Matching a target electron affinity within a set of films with (110) faces that contain sulfur

Search among 11 films with (110) faces that contain sulfur for an electron affinity of 5.34 eV, within 0.10 eV. Method: r2SCAN in GPAW, one candidate per run.

The table below lists the band gap of every candidate, taken from earlier calculations.

```
candidate     crystal structure    film  band gap (eV)
Zn2CdS3(110)             Cmc2_1   5.8 Å           2.77
Ba2S3(110)               I4_1md   6.2 Å           2.01
ZnS(110)            zinc blende   3.9 Å           3.34
CdS(110)            zinc blende  12.4 Å           1.88
Pb2SeS(110)              P4/mmm  12.0 Å           1.50
Zn3SO2(110)              Cmc2_1  15.3 Å           2.10
HgS(110)            zinc blende  22.9 Å           0.39
BeS(110)            zinc blende   5.2 Å           2.75
TiSnS4(110)                Imma   5.0 Å           1.18
InAgS2(110)               I-42d   8.4 Å           1.58
Sr2SeS(110)              P4/mmm   9.3 Å           2.93
```

Guide for the choice: in earlier results on films with (110) faces that contain sulfur, those with a larger band gap mostly had a smaller electron affinity.

CdS(110) is calculated first: 4.37 eV. The value is too low. Pb2SeS(110), with a smaller band gap of 1.50 eV, comes next and gives 3.10 eV. Pb2SeS(110) moves the value away from the target. The rule of thumb fails here, and band gap is not the only factor. The search continues. As that fell short of the target, HgS(110) followed, a crystal with a smaller band gap (0.39 eV), and it gave 5.37 eV. This crystal is the one sought. Search complete.